### The volume per atom of W2Mo2Se3S5 (P3m1) as a function of biaxial strain in the (0001) plane

Using r2SCAN+D3(BJ) in the unnamed plane-wave code, we search for the biaxial strain in the (0001) plane that gives W2Mo2Se3S5 (P3m1) a volume per atom of 19.2 Å³, within a tolerance of 0.1 Å³. Only the settings 0, +1.2, +2.4 and +3.6 % can actually be computed here.

The first run, at +2.4 %, gives 19.6 Å³.

The current value is too high. From physics, stretching a crystal usually gives it more volume, so the search moves on to +1.2 %. The result is 19.2 Å³.

That meets the target, so we stop after two runs.